The aim is the thickness of a film with (110) faces that brings the electron affinity of ZnSe (zinc blende) to 3.73 eV within 0.03 eV. The calculations use PBE in GPAW. The geometries entering these calculations had been relaxed with PBEsol. Calculations are available only at 4, 8, 11.9 and 15.9 Å.

The first run, at 11.9 Å, gives 3.86 eV. A single run leaves the direction open, and the value is above the target. We therefore calculate at 15.9 Å as well and obtain 3.95 eV. The change went the wrong way. Reversing to 8 Å gives 3.71 eV. The target of 3.73 eV is thus met within the tolerance, and the search stops here.